**Target band gap for In2Ge2O7 (C2/m): search over biaxial strain in the (001) plane**

At which biaxial strain in the (001) plane does the band gap of In2Ge2O7 (C2/m) reach 1.83 eV, within 0.01 eV? Calculations with PBEsol in GPAW answer this. Runs are possible only at 0, +0.5, +1 and +1.5 %.

A first run at 0 % yields 1.96 eV. The value from the first run, made at an end of the range, is too high. The settings left all lie on one side. The next run uses +1 % and yields 1.87 eV. A straight line through the last two runs reaches the target at about +1.44 %. The nearest available setting, +1.5 %, gives 1.82 eV. The tolerance is met, which completes the search after three runs.